Using PET-MAD-S 1.6 in UPET, we look for the pressure at which the lattice thermal conductivity at 300 K of La2O3 (P-3m1) equals 6.67 W/(m K) to within 0.40 W/(m K). Keep in mind that calculations can be run only at 0, 2.5, 5, 7.5 and 10 GPa, so the answer has to be one of these settings.

We start at 0 GPa and obtain 3.24 W/(m K). Since the first run, at the very edge of the range, fell short of the target, the search could only move one way. The run at 2.5 GPa followed and returned 4.78 W/(m K).

A straight line through the last two runs reaches the target at about 5.6 GPa. The nearest available setting is 5 GPa, which gives 6.60 W/(m K). Since this is within the tolerance, we stop here.